Calculations with PBE, run in GPAW, can tell us at which share of N replaced by P the density of YAl3N4 (Cm) comes to 3.52 g/cm³, within a tolerance of 0.06 g/cm³. Only the following settings can be computed: 0, 25, 50, 75 and 100 %.

At 75 %, the starting point, the result is 2.89 g/cm³.

That is too low, and a single run does not show which way to move, so a second run is made at 100 %. It gives 2.61 g/cm³.

A straight line through the last two runs reaches the target at about 19 %. The nearest available setting is 25 %, which gives 3.52 g/cm³.

That result lies within the tolerance, and the search ends here, after three runs.